## HfO2 (P4_2/nmc): choosing the pressure to obtain a given density

Calculations with the unnamed code, using r2SCAN, are employed to determine the pressure at which the density of HfO2 (P4_2/nmc) equals 10.899 g/cm³ to within 0.020 g/cm³. Calculations are, however, available only at 0, 2, 4 and 8 GPa, so the answer must be drawn from these settings alone.

The first run, at 0 GPa, gives 10.502 g/cm³.

It is known that pressure raises the density. As the result obtained so far is too low, the search moves accordingly to 2 GPa, where the value is 10.607 g/cm³.

A linear estimate from the last two points places the target near 7.6 GPa, so the next run is at 8 GPa, the closest setting available. It gives 10.901 g/cm³.

As this is within the tolerance of the target, the search is complete, having required three runs in all.